Which of these 11 films that contain oxygen has an ionisation energy of 1.7 eV, give or take 0.1 eV? One candidate at a time, PBE calculations in VASP answer that. Earlier calculations give the mean nearest-neighbour distance of every candidate, listed below.

| candidate | crystal structure | film | mean nearest-neighbour distance (Å) |
|---|---|---|---|
| MgO(001) | Pm-3n | 6.6 Å | 1.9197 |
| Mg3ZnO4(11-20) | R-3m | 6.0 Å | 2.0090 |
| CdSnO3(001) | Pnma | 5.6 Å | 2.0846 |
| HgWTeO6(100) | P-42_1m | 5.3 Å | 1.8525 |
| MgHf2O5(001) | Cmcm | 5.2 Å | 1.9360 |
| Ti2Ge3O10(001) | – | 7 Å, Ti at the surface | 1.8718 |
| HfO2(100) | P4_2/mnm | 9.7 Å | 2.0082 |
| Zr2HfO6(010) | – | 8 Å, Hf at the surface | 2.0191 |
| LiTaO3(11-20) | R3c | 7.8 Å | 1.9137 |
| Rb2O(10-11) | R-3m | 18.2 Å | 2.7441 |
| CaWO4(001) | I4_1/a | 8.6 Å | 1.9063 |

To pick the next candidate, it helps that earlier results for films that contain oxygen show the ionisation energy mostly falling as the mean nearest-neighbour distance rises: a larger mean nearest-neighbour distance tends to mean a lower ionisation energy. A first run on CdSnO3(001) yields 6.3 eV. Too high. Moving to a larger mean nearest-neighbour distance, the next candidate is Rb2O(10-11) at 2.7441 Å, giving 1.8 eV. With 1.8 eV, Rb2O(10-11) is within range of 1.7 eV. In total it took two runs.